**Finding the share of Cd replaced by Hg that gives CdS (wurtzite) a chosen volume per atom**

The task is to find the share of Cd replaced by Hg at which the volume per atom of CdS (wurtzite) reaches 24.99 Å³, within 0.04 Å³. We answer this with PBEsol calculations in VASP. Runs are limited to 0, 25, 50, 75 and 100 %, and no other setting can be chosen.

The first run, at 0 %, gives 24.81 Å³. The first run used the setting at one end of the available range, and its result was too low. That leaves only the settings on one side, so the workflow moves on to 50 %, which gives 25.17 Å³. Drawing a straight line through the last two results, we expect the target near 25 %. We run the closest available setting, 25 %, and get 25.00 Å³. This meets the target within the tolerance, and the search is complete after three runs.